The following question is considered: at which biaxial strain in the (11-20) plane is a maximum zone-centre phonon frequency without LO shift of 131.3 cm⁻¹ obtained for CdTe (wurtzite), within 0.6 cm⁻¹? It is answered by calculations with r2SCAN in the unnamed plane-wave code. The settings open to calculation are restricted to 0, +1, +2 and +3 %.

The first run, at 0 %, gives 142.2 cm⁻¹. A value that is too high was obtained in the first run, which used the end point of the range of settings. The remaining settings all lie on one side of it, and +2 % is taken next. It gives 134.3 cm⁻¹. If the last two runs are joined by a straight line, the target is reached at about +2.8 %. The nearest setting that can be used is +3 %, where the value is 130.9 cm⁻¹. This is within the tolerance, and the search ends.